This page tracks a search: what share of Al replaced by B brings the lattice parameter c of AlN (wurtzite) to 4.3671 Å, to within 0.0400 Å? The calculations use PBEsol in Quantum ESPRESSO. We can run the calculations only at 0, 25, 50, 75 and 100 %.

Our first run uses 25 % and returns 4.7886 Å.

The value is too high. With only one run we cannot tell the direction, so a second run at 75 % follows and gives 4.3725 Å. The result falls within the tolerance, and we stop after two runs.